Candidates among crystals of space group Cmcm with a prescribed volume per atom

Among 13 crystals of space group Cmcm, a crystal with a volume per atom of 24.1 Å³, within 0.4 Å³, is sought. Calculations with PBE in VASP are carried out for one candidate after another. The candidates are listed below together with their known mean atomic mass.

| candidate | mean atomic mass (u) |
|---|---|
| Lu3Ni2Ge3 | 107.5 |
| Sm2Zn9Co3 | 76.1 |
| Zn2Fe2C | 50.9 |
| CaBi2O4 | 74.6 |
| TbFe2SiC | 62.1 |
| SrFeGe | 72.0 |
| Ru2Re | 129.5 |
| Y3Mn3Ga | 71.6 |
| CrBiO4 | 54.2 |
| TbAl10Ni2 | 42.0 |
| InPb2N | 135.8 |
| Tb2Zn3Fe2Sb | 93.4 |
| V2Ni5Ge5 | 63.2 |

A trend known from earlier results for crystals of space group Cmcm was used: a higher mean atomic mass mostly goes with a larger volume per atom. The first candidate is CrBiO4, and its volume per atom comes out as 13.2 Å³. With the result too low, Ru2Re is taken next, as its mean atomic mass of 129.5 u is higher. It gives 14.1 Å³. A crystal with a higher mean atomic mass is required, as the last value is too low. InPb2N, whose mean atomic mass is 135.8 u, yields 24.2 Å³. The target 24.1 Å³ is thereby met, so this crystal was taken as the one looked for.